In this part I wanted to find out which of 13 crystals that contain manganese has a bulk modulus of 31 GPa, within 4 GPa. I calculated the bulk modulus for one candidate at a time with rVV10 in the unnamed code.

I started from earlier calculations of the mean nearest-neighbour distance, which I collected for all candidates in this table:

```
candidate   structure  mean nearest-neighbour distance (Å)
MnZnBr2Cl2       C2/m                                 2.56
MnI2             C2/m                                 2.91
MnBr2            R-3m                                 2.70
La2MnCdO6         R-3                                 2.06
MnAu        CsCl type                                 2.80
MnZnCl4          C2/m                                 2.51
MnGeTe3           R-3                                 2.66
MnNiBr2Cl2       C2/m                                 2.52
MnGa2S4         P-3m1                                 2.32
MnCl2            R-3m                                 2.55
MgMnBr2Cl2       C2/m                                 2.60
MnFePBr          Pmm2                                 2.34
MnCl2       CdI2 type                                 2.56
```

Earlier results for crystals that contain manganese show that those with a larger mean nearest-neighbour distance mostly have a lower bulk modulus. I used this to guide my choice.

1. The search started with MgMnBr2Cl2, whose bulk modulus turned out to be 23 GPa.
2. To bring the result up, I went to MnCl2 (R-3m), which has a smaller mean nearest-neighbour distance (2.55 Å). Its result was 26 GPa.
3. This was too low, so I chose a crystal with a smaller mean nearest-neighbour distance next: MnNiBr2Cl2, whose mean nearest-neighbour distance is 2.52 Å. It gave 26 GPa.
4. Since the result was below the target, I moved to a smaller mean nearest-neighbour distance and tried MnZnCl4 (2.51 Å), which gave 27 GPa.

That meets the target of 31 GPa within the tolerance, so this is the crystal I wanted, found after four runs.